Finding a crystal of the right longitudinal speed of sound among crystals that contain hydrogen

Among 14 crystals that contain hydrogen, we look for one whose longitudinal speed of sound is 4.21 km/s, allowing 0.10 km/s. Each candidate's longitudinal speed of sound is calculated in turn using MACE-MPA-0 in MACE. Each candidate's mean atomic mass is known already. These values are listed below.

```
candidate	mean atomic mass (u)
Ca2OsH6 (Fm-3m)	30.71
Mg2SiH2O5 (Imm2)	15.87
CdGeH2O4 (Pm)	31.38
TbH2 (fluorite)	53.65
BaH2 (Pnma)	46.45
SrGaGeH (P3m1)	57.75
NaH (rock salt)	12.00
RbMgHBr2 (Pmmm)	54.12
Mg2WMoH4O10 (P1)	27.36
BaCaLi2H6 (Fm-3m)	19.73
TaNbH2O6 (C2/c)	37.19
LiCdH2 (P4/mmm)	30.34
KNaH2 (P4/mmm)	16.03
TiInH2O4 (Pm)	28.59
```

Since earlier results for crystals that contain hydrogen show that a higher mean atomic mass mostly comes with a lower longitudinal speed of sound, we choose the next candidate with this in mind.

Mg2SiH2O5 is calculated first, and its longitudinal speed of sound is 6.91 km/s. The value is too high. A higher mean atomic mass should help, so we take RbMgHBr2, whose mean atomic mass is 54.12 u, and obtain 3.70 km/s. Taking the last two results as points on a straight line places the target at a mean atomic mass near 48.04 u. With 46.45 u, BaH2 is the nearest remaining candidate. It gives 3.72 km/s. The result is too low, so we pick TaNbH2O6, which has a lower mean atomic mass of 37.19 u. Its calculation gives 4.26 km/s. We have therefore found the crystal in question and can stop here.